The question is which of 9 crystals of space group R3m has a Young's modulus of 314.6 GPa, to within 9.0 GPa. The Young's modulus is calculated for one candidate at a time with UPET at the PET-OMat-S level.

Earlier calculations give the volume per atom of each candidate, as listed in the table below.

```
candidate  volume per atom (Å³)
CoNiPtSi3                  13.9
MgCd4SeS4                  26.3
In4CdP4S                   26.4
HfAlSiC                    14.5
LiAuI2                     34.0
Sc2AlGaN4                  10.3
Ga4InSb4P                  29.4
MgZnTeSe                   28.4
Y2Sc2InN5                  13.1
```

Among crystals of space group R3m, a larger volume per atom has generally gone together with a lower Young's modulus in earlier results. The search makes use of this.

Starting with MgCd4SeS4, one obtains a Young's modulus of 46.3 GPa. The next candidate, Sc2AlGaN4, has a smaller volume per atom, namely 10.3 Å³, since the last result was too low. Its value is 308.4 GPa. The result agrees with the target of 314.6 GPa to within the tolerance, so this crystal is the one required.